## Exercise: a search through crystals of four elements for a chosen effective hole mass

We have 10 crystals of four elements and want the one with an effective hole mass of 0.57 mₑ, allowing 0.05 mₑ. The effective hole mass is calculated with PBEsol in GPAW 26.7.0 for one candidate at a time.

We start from the band gap of each candidate, which earlier calculations provide. The values are collected below.

```
candidate     structure  band gap (eV)
Sc4AlInN6          C2/m           0.89
CsRb3Ba4I12          Pm           3.56
Zr5HfN6O3            Cm           1.66
HfSn2Pb3O9       P4/mmm           2.02
TiGeN2O            P2_1           2.51
Mg6TeSe4S          P3m1           1.33
SrGaSnH            P3m1           0.45
Al10Sb3As2P5         Pm           0.60
CdPbSeS            P3m1           0.91
LuScC3N6             Cm           1.93
```

We pick candidates with one trend in mind. In earlier results for crystals of four elements, a larger band gap mostly came with a larger effective hole mass.

Our first run is for HfSn2Pb3O9, which gives 1.66 mₑ.

Too high. Next is Al10Sb3As2P5, whose band gap is smaller, at 0.60 eV. Its result is 0.29 mₑ.

Drawing a straight line through the last two points, we expect the target at a band gap of about 0.89 eV. We pick Sc4AlInN6, whose band gap of 0.89 eV is nearest, and get 0.49 mₑ.

A linear estimate gives a band gap of about 1.01 eV for the target. The nearest remaining candidate is CdPbSeS (0.91 eV), which gives 0.66 mₑ.

The search ends here without a hit. The rule that guided it, combined with what we computed, points to a band gap somewhere from 0.89 eV to 0.91 eV. There is no untried candidate in that interval, so we stop. For the record, the closest result was the one for Sc4AlInN6, at 0.49 mₑ.